Which of the crystals of space group Pbcn has the wanted mean nearest-neighbour distance

Which of 11 crystals of space group Pbcn has a mean nearest-neighbour distance of 2.071 Å, within 0.010 Å? We calculate the mean nearest-neighbour distance for one candidate at a time with PET-OMat-S in UPET 0.3.1. The mean atomic mass of every candidate is already known and is listed below.

```
candidate  mean atomic mass (u)
Ta2C                     124.64
Fe2N                      41.90
SiO2                      20.03
Al2O3                     20.39
In2O3                     55.53
SnO2                      50.24
MgH2                       8.77
Ta2B                     124.24
ZrO2                      41.07
Mn2N                      41.29
TaAlO4                    45.32
```

Within crystals of space group Pbcn, earlier results show that the mean nearest-neighbour distance is mostly larger when the mean atomic mass is higher. Candidates are chosen with this in mind.

We start with ZrO2 and obtain a mean nearest-neighbour distance of 2.058 Å. Since the value is below the target, the next choice is TaAlO4, whose mean atomic mass is higher at 45.32 u. The result is 1.905 Å. The rule of thumb fails for TaAlO4, whose result moved away from the target. Since the mean atomic mass is not the only factor, we keep searching. We need a higher value and therefore a higher mean atomic mass. The next candidate, In2O3 (55.53 u), yields 2.170 Å. Drawing a straight line through the last two results gives a mean atomic mass of about 51.72 u for the target. Next, then, is SnO2 (50.24 u), with 2.066 Å. The search ends with this crystal, which meets the target after four runs.